## What pressure gives WSnO5 (Pmm2) the lattice parameter b we want?

We want the pressure at which WSnO5 (Pmm2) has a lattice parameter b of 13.09 Å, to within 0.02 Å, and we find it with r2SCAN calculations in VASP. Only 0, 4, 8 and 12 GPa are available as settings for the runs.

To begin with, a run at 0 GPa gives 13.44 Å.

The value so far is too high. Since pressure usually shortens the lattice parameters, the next setting to try is 4 GPa, which gives 13.31 Å.

On a straight line through the last two points, the target sits at about 10.8 GPa. The closest setting available is 12 GPa, with a result of 13.09 Å.

With this result inside the tolerance, the search is complete after three runs.